Adjustment of the effective electron mass of GaBO3 (R-3c) by variation of biaxial strain in the (0001) plane

The aim is to find the biaxial strain in the (0001) plane at which the effective electron mass of GaBO3 (R-3c) reaches 0.639 mₑ, within 0.006 mₑ. This is determined by calculations with PBEsol in VASP. Only the settings -2.4, -1.2, 0, +1.2 and +2.4 % can be used for the runs.

The first run, at 0 %, gave 0.575 mₑ. The value falls short of the target, and with a single point the direction of change is unknown. A second calculation at +2.4 % gave 0.521 mₑ. Joining the last two results by a straight line puts the target at roughly −2.8 %. At −2.4 %, the nearest available setting, the result was 0.638 mₑ. The target of 0.639 mₑ is thereby met within the tolerance, and the search was stopped.

The sequence of runs is reproduced in the table that follows.

```
strain (%)  electron mass (mₑ)
0                        0.575
2.4                      0.521
−2.4                     0.638
```